**Tuning the density of Si3Ge5 (P3m1) by biaxial strain in the (0001) plane**

Which biaxial strain in the (0001) plane gives Si3Ge5 (P3m1) a density of 4.10 g/cm³, within 0.01 g/cm³? Runs with AM05 in VASP 6.6.1 settle it. No setting other than 0, +1, +2 and +3 % can be run.

Starting point: 0 %, giving 4.24 g/cm³. The value so far is too high. Since stretching a crystal usually lowers its density, the next setting is +2 %, which gives 4.11 g/cm³. The result is close enough to 4.10 g/cm³, and the search ends here.